Calculations with rev-vdW-DF2 in VASP were used to establish at which biaxial strain in the (001) plane the density of PbC2O4 (P-1) comes to 5.319 g/cm³, with a tolerance of 0.004 g/cm³. Calculations are available only at -1, -0.5, 0, +0.5 and +1 %.

An initial calculation at −1 % resulted in 5.365 g/cm³. Because stretching a crystal usually lowers its density, a result that is too high indicates on which side the next setting lies. −0.5 % was therefore run, giving 5.343 g/cm³. Joining the last two results by a straight line puts the target at roughly +0.05 %. At 0 %, the nearest available setting, the result was 5.319 g/cm³. With this result inside the tolerance, the search was concluded after three runs.